### Fe4Co3Pt (P4/mmm): finding the right biaxial strain in the (100) plane for a target strain normal to the plane

Looking for the biaxial strain in the (100) plane that puts the strain normal to the plane of Fe4Co3Pt (P4/mmm) at 3.46 % to within 0.30 %, using PBE calculations in the unnamed plane-wave code. The available settings are limited to -2, -1, +1 and +2 %, and the answer must be sought among these.

The first run, at +1 %, gives -1.52 %. With the value too low and knowing that a crystal that is stretched in a plane usually gets thinner across it, we step over to -2 %. That run gives 3.65 %. This falls within the tolerance of the target, and the search ends after two runs. For the record, interpolation between runs puts exactly 3.46 % at about -1.89 %.